We have 16 crystals of four elements and want one whose effective hole mass is 0.434 mₑ, plus or minus 0.080 mₑ. One candidate at a time, we calculate it with PBE in SIESTA 5.4.2. We took the structures as relaxed with PBEsol and then ran the calculations on them.

The table below lists the minimum direct gap for every candidate, taken from earlier calculations.

| candidate | minimum direct gap (eV) |
|---|---|
| ScGaSi2O7 (C2) | 4.17 |
| GaIn2BN4 (Pm) | 0.84 |
| Sc2AlBiO6 (Cm) | 2.27 |
| ZrAl2PbO6 (R32) | 2.76 |
| YNbSi2O8 (I-4) | 2.73 |
| AlIn4As3P2 (C2) | 0.64 |
| ScAl2GaN4 (P4mm) | 0.73 |
| Al2GaIn4P7 (R3m) | 0.99 |
| Sc2ZrPbO6 (R32) | 2.34 |
| HfTiPb2O6 (P4mm) | 2.83 |
| Y2AlGaP4 (Cm) | 1.13 |
| YSc2Al3N6 (Cm) | 1.22 |
| AlGa3In2N6 (P31m) | 1.37 |
| NbGaPb2O6 (P4/mmm) | 1.10 |
| Al2Ga3AsP4 (Cm) | 1.90 |
| AlGa2In3N6 (P31m) | 0.68 |

The choice is guided by earlier results for crystals of four elements, in which a larger minimum direct gap mostly came with a larger effective hole mass.

The first candidate is Sc2AlBiO6, which gives 1.176 mₑ. Too high. We go to a smaller minimum direct gap and take YSc2Al3N6, whose minimum direct gap is 1.22 eV. That gives 0.568 mₑ. A linear estimate from the last two results points to a minimum direct gap of roughly 0.99 eV. So we take Al2GaIn4P7, whose minimum direct gap is 0.99 eV, and get 0.241 mₑ. Fitting a straight line through the last two results gives a minimum direct gap near 1.13 eV. We pick Y2AlGaP4, at 1.13 eV, the nearest one left, and get 1.243 mₑ. Since that's too high, we look for a smaller minimum direct gap. For NbGaPb2O6 the minimum direct gap is 1.10 eV, and the result is 0.473 mₑ. So this crystal is the match, and the search ends after five runs.